Which of 11 crystals of three elements has a Young's modulus of 302.6 GPa, to within 10.0 GPa? Each candidate is calculated in turn with PET-MAD-S 1.6 in UPET. The candidates and their mean nearest-neighbour distance, taken from earlier calculations, are shown below.

```
candidate,mean nearest-neighbour distance (Å)
Cs2HfS3 (P2_1/m),2.7838
Zn3Cd5Te8 (Cm),2.7187
HfTaMo4 (Cmmm),2.7499
TiWSi4 (F222),2.5200
TaSbO5 (Pmc2_1),1.8877
YInN2 (R-3m),2.3745
Lu4Sb3P (Pm-3m),2.9563
Si4PbC5 (R3m),1.9092
Ge4Te3Se (Cm),2.7130
CsZnBi (P4/nmm),3.1877
KInSn (half-Heusler),3.1992
```

For crystals of three elements, previous results suggest that the Young's modulus is mostly lower when the mean nearest-neighbour distance is larger, and the candidates are chosen with this in mind.

The first candidate is Lu4Sb3P, with a Young's modulus of 132.9 GPa.

The result falls short of the target, so a crystal with a smaller mean nearest-neighbour distance is needed. YInN2, with 2.3745 Å, gives 220.4 GPa.

The value is below the target. The next candidate has a smaller mean nearest-neighbour distance: Si4PbC5, at 1.9092 Å, which gives 307.9 GPa.

With this result the crystal sought has been found, and the search ends.